# Finding the share of S replaced by Te for a set formation energy in Cs4SnS4 (P-43m)

Runs with PBEsol in GPAW determine the share of S replaced by Te at which Cs4SnS4 (P-43m) has a formation energy of -0.817 eV/atom, within 0.010 eV/atom. Runs are possible at 0, 25, 50, 75 and 100 % only.

The search begins at 50 %, which yields -0.900 eV/atom. That falls short of the target. To learn which way to go, a second run at 100 % follows and returns -0.812 eV/atom. The run at 100 % meets the target of -0.817 eV/atom with -0.812 eV/atom, after two runs in all.